**A target longitudinal speed of sound among crystals of three elements**

Which of 15 crystals of three elements has a longitudinal speed of sound of 3.12 km/s, within 0.20 km/s? To find out, we run SevenNet-0 calculations in SevenNet 0.13.0, one candidate per run.

The table gives the mean atomic mass for all the candidates, known beforehand.

| candidate | mean atomic mass (u) |
|---|---|
| MnFe2Ni5 (Pmmm) | 58 |
| GaIn2Sb3 (Cc) | 111 |
| Zr3MoN4 (P-6m2) | 53 |
| NbCuO3 (R-3c) | 41 |
| Ti3VC4 (Pm-3m) | 30 |
| Mg2TaN3 (C2/m) | 45 |
| AlRhRu (Pmmm) | 77 |
| TaCrC2 (R-3m) | 64 |
| HfTiSe4 (Pc) | 90 |
| Nb3Al3C5 (P6_3/mmc) | 38 |
| Zn3CdO4 (Cm) | 47 |
| Nb2SiC (R-3m) | 56 |
| CdCo2Si (P4/mmm) | 65 |
| Ti4TaN5 (Immm) | 44 |
| Al2AsP (P3m1) | 40 |

Because earlier results for crystals of three elements show a higher mean atomic mass mostly paired with a lower longitudinal speed of sound, the mean atomic mass guides which candidate to try.

1. Starting with AlRhRu, we get a longitudinal speed of sound of 5.65 km/s.
2. The value is too high. A crystal with a higher mean atomic mass is taken next, GaIn2Sb3 (111 u), and gives 3.17 km/s.

Here we have it: this crystal is the one we wanted.